The task is to find a crystal with a mean nearest-neighbour distance of 1.5428 Å, within 0.0200 Å, among 12 crystals of space group Cm that contain nitrogen. Each candidate is calculated separately with MACE-MPA-0+D3(BJ) in MACE 0.3.16.

The mean atomic mass of every candidate is already known. The table lists it.

```
candidate     mean atomic mass (u)
YAlGaN3                         38
Y7AlN8                          48
Ga3AlN4                         37
ZrHf5N6O3                       74
CdGe2SnN4                       54
GaB3PN3                         22
Sc3Al4GaN8                      27
GePbN2O                         65
In3AsPN                         77
Sc4AlGaIn2N8                    39
Ti4SN4O                         30
Y2Sc3InN6                       43
```

Earlier work on crystals of space group Cm that contain nitrogen shows a common tendency. Those with the higher mean atomic mass mostly also have the larger mean nearest-neighbour distance. The next candidate is chosen with this in mind. We begin with CdGe2SnN4, which gives 1.9416 Å. The result exceeds the target. We therefore turn to GaB3PN3, whose mean atomic mass of 22 u is lower. Its value is 1.5468 Å. This lies within the tolerance. This crystal is the one that was sought.